We look for the pressure that brings the lattice parameter a of Ni5AuSn6 (R-3) to 6.96 Å, within 0.01 Å, using PET-OMat-S calculations in UPET. We can compute the crystal only at 0, 4, 8 and 12 GPa.

Starting at 8 GPa, we get 6.88 Å. The current value is too low. It is known that pressure usually shortens the lattice parameters, so the search shifts to 4 GPa and finds 6.96 Å. That is within the tolerance, so the search stops here.